Locating a crystal with a given maximum zone-centre phonon frequency without LO shift among crystals that contain arsenic

The search is among 12 crystals that contain arsenic. The target is a maximum zone-centre phonon frequency without LO shift of 300.11 cm⁻¹, within 8.00 cm⁻¹. Calculations are made singly, with PET-OMAD-S in UPET. Known values of mean atomic mass are given for all candidates in the following table.

| candidate | structure | mean atomic mass (u) |
|---|---|---|
| Al2InAsP2 | P3m1 | 51 |
| GaSb3As3P | Pmm2 | 86 |
| In2AgAsSe2 | I-4m2 | 95 |
| In5Sb3As2 | R3m | 109 |
| SrHg2AsP | P4mm | 119 |
| Ga4InSb3As2 | R3m | 91 |
| AlIn2As3 | Imm2 | 80 |
| AlInAs2N4 | P3m1 | 43 |
| Ti4Sb2AsP | P2/m | 68 |
| TaNbAs2 | Pm | 106 |
| SrAg4SbAs | R3m | 102 |
| In6SbAs4P | P3m1 | 95 |

For crystals that contain arsenic, earlier results indicate that a higher mean atomic mass mostly goes with a lower maximum zone-centre phonon frequency without LO shift. The candidates are chosen with this in mind.

The search begins with SrHg2AsP. It gives 267.08 cm⁻¹. This is too low. So a crystal with a lower mean atomic mass is taken next: In5Sb3As2, with 109 u. It gives 206.70 cm⁻¹. The result for In5Sb3As2 moved away from the target. This goes against the rule of thumb. So the mean atomic mass is not all that counts. The search is continued. Since the value lies below the target, we take In2AgAsSe2, whose mean atomic mass is lower at 95 u. Its result is 214.51 cm⁻¹. Too low a value is found. Next comes AlIn2As3, whose mean atomic mass is lower, at 80 u. The result is 332.74 cm⁻¹. The target is placed at a mean atomic mass of about 84 u by a straight line. The nearest candidate left is GaSb3As3P, with 86 u. It gives 295.02 cm⁻¹. With this crystal, the search is complete after five runs.